Selecting a crystal by density of states near the Fermi level among crystals that contain zirconium

Here, 15 crystals that contain zirconium are candidates, and the task is to find one whose density of states near the Fermi level is 0.396 states/eV per atom, within 0.020 states/eV per atom. Density of states near the Fermi level is calculated for each in turn with PBE in VASP 6.6.1. For the candidates, earlier calculations provide the volume per atom listed here.

```
candidate   structure  volume per atom (Å³)
ZrCu6Mo          Pmm2                13.761
Zr4WC5           R-3m                12.445
CaZrIn3Sn3       P4mm                25.282
Zr6Ga2Pt        P-62m                20.738
ZrTiInN         P-6m2                16.114
ZrAlN            P31m                13.696
Sr2ZrFeO6       Fm-3m                12.516
ZrTaGe2          Pmmm                18.140
ZrHf2BC2         P3m1                13.200
ZrVSi2           R-3m                16.777
ZrVSi          P4/nmm                16.414
ZrHfIrP            Pm                18.038
ZrHfN2         P4/mmm                11.896
ZrNb2N3        I4/mmm                11.269
ZrHf2Ti2N5       R-3m                10.975
```

Guiding the choice here is a trend from earlier results for crystals that contain zirconium, in which a larger volume per atom mostly comes with a higher density of states near the Fermi level.

First, Zr6Ga2Pt is calculated, giving 1.071 states/eV per atom.

Too high. Next comes ZrHf2Ti2N5, whose volume per atom is smaller at 10.975 Å³, and it gives 0.397 states/eV per atom.

The search is complete, since this crystal's result is within the tolerance.